Which of the crystals that contain carbon has the wanted elastic constant C12

The question is which of 11 crystals that contain carbon has an elastic constant C12 of 77.20 GPa, within 4.00 GPa. I calculate the elastic constant C12 with PET-OMAD-S in UPET 0.3.1, one candidate at a time.

Here is the formation energy for each candidate, as known from earlier calculations.

```json
[
  {"candidate": "HfMoC", "structure": "P3m1", "formation energy (eV/atom)": -0.49},
  {"candidate": "Si7GeC8", "structure": "P3m1", "formation energy (eV/atom)": -0.18},
  {"candidate": "HfNbC", "structure": "R3m", "formation energy (eV/atom)": -0.61},
  {"candidate": "TaNb2CN2", "structure": "P-6m2", "formation energy (eV/atom)": -1.03},
  {"candidate": "SiGe2C", "structure": "P-4m2", "formation energy (eV/atom)": 0.46},
  {"candidate": "Si7GeC8", "structure": "F-43m", "formation energy (eV/atom)": -0.19},
  {"candidate": "CaAl2C2", "structure": "P-3m1", "formation energy (eV/atom)": -0.25},
  {"candidate": "ZrTa3Si4C8", "structure": "I-4m2", "formation energy (eV/atom)": 0.10},
  {"candidate": "Hf4VC5", "structure": "R-3m", "formation energy (eV/atom)": -0.88},
  {"candidate": "HfTaC2", "structure": "P4/mmm", "formation energy (eV/atom)": -0.89},
  {"candidate": "Si3Ge3SnC", "structure": "P3m1", "formation energy (eV/atom)": 0.20}
]
```

I let earlier results for crystals that contain carbon guide the choice. In those, the elastic constant C12 is mostly lower where the formation energy is higher.

I start with SiGe2C, which gives 52.07 GPa. That is too low, so I take a crystal with a lower formation energy next: Si3Ge3SnC, whose formation energy is 0.20 eV/atom. It gives 53.56 GPa. Since the result lies below the target, I pick Si7GeC8 (P3m1), whose formation energy is lower at -0.18 eV/atom. It gives 108.73 GPa. Going by a straight line through the last two results, the target lies near a formation energy of 0.04 eV/atom. The closest remaining candidate is ZrTa3Si4C8, at 0.10 eV/atom, which gives 96.30 GPa. After four runs, the search ends without a match. The results so far and the rule behind the search point to a crystal with a formation energy between 0.10 eV/atom and 0.20 eV/atom, but none of the untried candidates lies in that range. The closest value comes from ZrTa3Si4C8, at 96.30 GPa.